The search covers 10 crystals that contain bismuth. The goal is a formation energy of -0.63 eV/atom, within 0.08 eV/atom. Each candidate is calculated in turn with PBEsol in VASP 6.6.1. The candidates and their mean nearest-neighbour distances from earlier calculations are listed in the table.

| candidate | structure | mean nearest-neighbour distance (Å) |
|---|---|---|
| LuYAu2Bi4 | P4mm | 3.08 |
| Ba2TaBiO6 | R-3 | 2.17 |
| Zr4Co4Bi3Sb | P-43m | 2.63 |
| TiCuBi | P6_3/mmc | 2.74 |
| BaAgBi | P6_3/mmc | 3.11 |
| AuBiAsCl | R3m | 2.75 |
| HgSnBi2 | R3m | 2.89 |
| BaBiO3 | R-3 | 2.26 |
| Sn3Bi2 | Pn-3m | 3.12 |
| SrZrPt2Bi2 | R3m | 2.78 |

Earlier results on crystals that contain bismuth give a trend. Where the mean nearest-neighbour distance is larger, the formation energy is mostly higher. The choice of candidate follows it.

1. The first calculation, for BaBiO3, gives -1.94 eV/atom.
2. The value is too low. So the next pick is TiCuBi, whose mean nearest-neighbour distance is larger, at 2.74 Å. It gives 0.06 eV/atom.
3. A straight line through the last two results puts the target at a mean nearest-neighbour distance of about 2.57 Å. Of the candidates left, Zr4Co4Bi3Sb is closest, at 2.63 Å. It gives -0.58 eV/atom.

This crystal meets the target of -0.63 eV/atom. The search stops here.